The question considered here is which biaxial strain in the (010) plane gives FeNi6Pt (Pmm2) a density of 10.972 g/cm³, to within 0.020 g/cm³. It is answered with PBEsol calculations carried out in VASP. The set of settings at which calculations were possible is limited to -1, 0, +1 and +2 %.

The starting point is 0 %, for which the calculation returns 11.223 g/cm³.

The value obtained so far is too high. Since stretching a crystal usually lowers its density, the next run uses +1 %, which gives 11.098 g/cm³.

A straight line through the preceding two runs meets the target at approximately +2.0 %. Since +2 % is the nearest setting available, the calculation is made there, giving 10.962 g/cm³.

With this result inside the tolerance, the search is complete after three runs.